Adjusting biaxial strain in the (001) plane to reach a target density in Hf2GeSnO8 (Immm)

The aim is to find the biaxial strain in the (001) plane at which the density of Hf2GeSnO8 (Immm) reaches 8.37 g/cm³, within 0.02 g/cm³, using r2SCAN+rVV10 calculations in VASP. For now, the runs are limited to the settings -2.4, -1.6, -0.8 and 0 %.

The search begins at 0 %, which gives 8.13 g/cm³.

Our value at this stage is too low, and stretching a crystal usually lowers its density. The next setting is therefore -0.8 %, with a result of 8.24 g/cm³.

The linear estimate through the last two points is about -1.75 %. At -1.6 %, the nearest setting available, the result is 8.36 g/cm³.

The search is complete after three runs, since the value meets the tolerance.